The question is at which pressure the lattice parameter c of ReWSe2S2 (P3m1) reaches 12.1720 Å, within 0.0300 Å. Calculations with PBE+D3(BJ) in VASP 6.6.1 answer it. Values can be obtained at 0, 1.5, 3, 4.5 and 6 GPa, but not in between.

Starting at 0 GPa, the value is 12.5037 Å. So far the value is too high. It is known that pressure usually shortens the lattice parameters. The search therefore moves to 3 GPa, which gives 12.1582 Å. That is within the tolerance, so no further run is needed. By interpolation between the runs, 12.1720 Å itself would lie at about 2.88 GPa.